The task is to find which of 10 crystals of the CsCl type that contain indium has a density of states near the Fermi level of 0.298 states/eV per atom, within 0.010 states/eV per atom. We shall calculate the density of states near the Fermi level with PBEsol in Quantum ESPRESSO 7.5, taking one candidate after another. The table below lists the mean nearest-neighbour distance of each candidate, taken from earlier calculations.

| candidate | mean nearest-neighbour distance (Å) |
|---|---|
| MgIn | 3.09 |
| YIn | 3.21 |
| HfIn | 3.02 |
| InPd | 2.81 |
| InF | 2.83 |
| InSb | 3.23 |
| InSn | 3.23 |
| LaIn | 3.37 |
| ZnIn | 2.97 |
| InGe | 3.05 |

Earlier results for crystals of the CsCl type that contain indium show that those with a larger mean nearest-neighbour distance mostly have a higher density of states near the Fermi level. We use this to guide our choice. The search starts with LaIn, for which we obtain 0.590 states/eV per atom. The result is above the target, so the next candidate should have a smaller mean nearest-neighbour distance. We choose YIn, with 3.21 Å, and get 0.493 states/eV per atom. Using a linear estimate from the last two results, the target should lie at a mean nearest-neighbour distance of about 2.89 Å. The nearest candidate left is InF, at 2.83 Å, which gives 0.047 states/eV per atom. The last two results define a straight line that reaches the target at a mean nearest-neighbour distance of about 3.04 Å. InGe, with 3.05 Å, is the closest of the remaining crystals, and it gives 0.492 states/eV per atom. A linear estimate from the last two results suggests a mean nearest-neighbour distance of about 2.95 Å. Among those left, ZnIn is nearest at 2.97 Å. Its result is 0.401 states/eV per atom. It is worth pausing to see why we stop here. The guiding rule, together with what we have calculated, tells us that mean nearest-neighbour distance ought to lie between 2.83 Å and 2.97 Å. When we check the remaining candidates, none of them does. The best result we obtained was for ZnIn, at 0.401 states/eV per atom, after five runs in all.